Which of 11 germanium-doped crystals has a substitution energy of 0.347 eV, within 0.030 eV? Candidates are calculated one at a time with SevenNet-0 in SevenNet 0.13.0.

For each candidate, the distance to the site's neighbours is already known from earlier calculations and is shown in the table.

```json
[
  {"candidate": "AlNi4As3", "crystal structure": "P-6m2", "defect": "Ge-doped, cell of 32 atoms", "mean distance to neighbours (Å)": 2.403},
  {"candidate": "NbSiAs", "crystal structure": "P4/nmm", "defect": "Ge-doped, cell of 24 atoms", "mean distance to neighbours (Å)": 2.620},
  {"candidate": "AlGa3In2Sb6", "crystal structure": "Pmm2", "defect": "Ge-doped, cell of 24 atoms", "mean distance to neighbours (Å)": 2.559},
  {"candidate": "Al4GaP5", "crystal structure": "Imm2", "defect": "Ge-doped, cell of 30 atoms", "mean distance to neighbours (Å)": 2.425},
  {"candidate": "Nb6AlAs", "crystal structure": "Pm-3", "defect": "Ge-doped, cell of 32 atoms", "mean distance to neighbours (Å)": 2.915},
  {"candidate": "ZnSiP2", "crystal structure": "R3m", "defect": "Ge-doped, cell of 28 atoms", "mean distance to neighbours (Å)": 2.431},
  {"candidate": "Ta2NbAl12W", "crystal structure": "Pmmm", "defect": "Ge-doped, cell of 32 atoms", "mean distance to neighbours (Å)": 2.804},
  {"candidate": "Al3Ga", "crystal structure": "Cmmm", "defect": "Ge-doped, cell of 32 atoms", "mean distance to neighbours (Å)": 2.900},
  {"candidate": "Hf3Si2", "crystal structure": "P4/mbm", "defect": "Ge-doped, cell of 30 atoms", "mean distance to neighbours (Å)": 2.779},
  {"candidate": "Al4InSb5", "crystal structure": "R3m", "defect": "Ge-doped, cell of 30 atoms", "mean distance to neighbours (Å)": 2.510},
  {"candidate": "Al3AsP2", "crystal structure": "Cm", "defect": "Ge-doped, cell of 24 atoms", "mean distance to neighbours (Å)": 2.451}
]
```

The choice was guided by earlier results for germanium-doped crystals, in which a larger distance to the site's neighbours mostly comes with a lower substitution energy.

The first calculation is for Ge-doped Al4GaP5 and gives 1.275 eV. The value exceeds the target. Next is Ge-doped Nb6AlAs, whose distance to the site's neighbours is larger, at 2.915 Å. The result is 0.308 eV. A straight line through the last two results puts the target at a distance to the site's neighbours of about 2.895 Å. Of the candidates left, Ge-doped Al3Ga comes nearest, with 2.900 Å, and it gives 0.269 eV. For Ge-doped Al3Ga, the result moved away from the target despite the rule of thumb. This indicates that distance to the site's neighbours alone is not decisive. Since the value is too low, the next candidate should have a smaller distance to the site's neighbours. Ge-doped Ta2NbAl12W (2.804 Å) is chosen and gives 0.367 eV. The search ends here, as this crystal fits the target. In total, four runs were made.